# Finding the strain along [001] under uniaxial stress that gives Sc3Al2InN6 (C2) a chosen density

For Sc3Al2InN6 (C2), the strain along [001] under uniaxial stress is varied until the density reaches 5.200 g/cm³ within 0.004 g/cm³, with each run calculated by PBEsol in VASP 6.6.1. At settings other than -3, -2, -1 and 0 %, no runs could be done.

A first run at 0 % results in 5.112 g/cm³. Up to this point the value was too low. It is known that stretching a crystal usually lowers its density, so the search moved to −2 % and obtained 5.170 g/cm³.

The last two runs give a linear estimate of about −3.0 %. The nearest setting to this is −3 %, where the result is 5.198 g/cm³. This meets the target within the tolerance, which ended the search.